At which strain along [100] under uniaxial stress does MgPbS2 (Pmmn) reach a minimum direct gap of 1.35 eV, within 0.01 eV? PBEsol calculations in Quantum ESPRESSO answer this. Runs can be made at -2, -1, 0, +1 and +2 % only.

The first run, at -1 %, gives 1.40 eV.

The value exceeds the target. A second run at -2 %, to find the direction, gives 1.35 eV.

This is within the tolerance of the target, so the search ends.